Objective: identify which of 13 crystals of 5 elements has a longitudinal speed of sound of 5.79 km/s, within 0.10 km/s. The longitudinal speed of sound is calculated for one candidate at a time with MACE-MPA-0+D3(BJ) in MACE 0.3.16. For guidance, the previously known mean atomic mass of each candidate is listed.

```
candidate             mean atomic mass (u)
Al2Ga5InSb2P6 (Pm)                    59.2
BaSrHfTiO6 (Pmmm)                     54.7
Al3Ga3SbAs3P2 (P31m)                  58.2
BaSrZrPdO6 (F-43m)                    51.9
Ba2SrSi6N2O12 (P3)                    32.6
In3Sb3Te5SeS3 (Cm)                   101.5
Mg2ZrHfTi2O10 (Cm)                    35.9
YAl2Ga2InN6 (P1)                      40.1
LaYScAlO6 (R3)                        39.6
Y2Bi3SbBr2O8 (I4mm)                   75.9
BaZrHfSnO6 (Fmm2)                     62.2
CaLiSiHO4 (P2_1)                      17.5
MgZn5Hg2Te4S4 (P1)                    86.9
```

For crystals of 5 elements, earlier results indicate that mean atomic mass and longitudinal speed of sound mostly move in opposite directions: a higher mean atomic mass goes with a lower longitudinal speed of sound. This relation is used to select candidates.

Starting with In3Sb3Te5SeS3, the calculation yields a longitudinal speed of sound of 2.83 km/s. To raise the result, BaSrHfTiO6 is chosen, whose mean atomic mass is lower (54.7 u). Its value is 6.73 km/s. Linear estimate: target at mean atomic mass ≈ 66.0 u. Nearest remaining candidate: BaZrHfSnO6, mean atomic mass 62.2 u. Result: 5.75 km/s. This is the crystal that was looked for. No further candidates are examined.